**Screening crystals of space group C2 for a given minimum optical phonon frequency**

Using the unnamed code with PBEsol, the minimum optical phonon frequency is calculated for candidates from 15 crystals of space group C2, one at a time, until one reaches 137 cm⁻¹ within 4 cm⁻¹.

The bulk modulus of each candidate is known from earlier calculations and is listed below.

```json
[
  {"candidate": "YScSi2O7", "bulk modulus (GPa)": 149.58},
  {"candidate": "ScPSe2S2", "bulk modulus (GPa)": 27.59},
  {"candidate": "ZnCu2SiSe2S2", "bulk modulus (GPa)": 82.40},
  {"candidate": "AlGaP2S8", "bulk modulus (GPa)": 23.15},
  {"candidate": "In2Ag2TeSe3", "bulk modulus (GPa)": 51.02},
  {"candidate": "LaYSi2O7", "bulk modulus (GPa)": 127.77},
  {"candidate": "Li2In2SeS3", "bulk modulus (GPa)": 37.81},
  {"candidate": "Al2Cu2SeS3", "bulk modulus (GPa)": 86.30},
  {"candidate": "Si3Ge3N8", "bulk modulus (GPa)": 227.74},
  {"candidate": "In2Cu2SeS3", "bulk modulus (GPa)": 72.46},
  {"candidate": "ZnAu2SiSe2S2", "bulk modulus (GPa)": 53.83},
  {"candidate": "Ga2Cu2Se3S", "bulk modulus (GPa)": 74.73},
  {"candidate": "Si2GeSnO8", "bulk modulus (GPa)": 14.06},
  {"candidate": "TiTaSi3Ge", "bulk modulus (GPa)": 167.28},
  {"candidate": "ZnSi2SnO7", "bulk modulus (GPa)": 163.61}
]
```

Earlier results for crystals of space group C2 show that those with a higher bulk modulus mostly have a higher minimum optical phonon frequency, and this guides the choice of candidates.

The search starts with ZnCu2SiSe2S2, which gives 69 cm⁻¹. Since the result is below the target, TiTaSi3Ge is chosen next for its higher bulk modulus of 167.28 GPa. Its result is 135 cm⁻¹. With this the search is complete after two runs: this is the crystal required.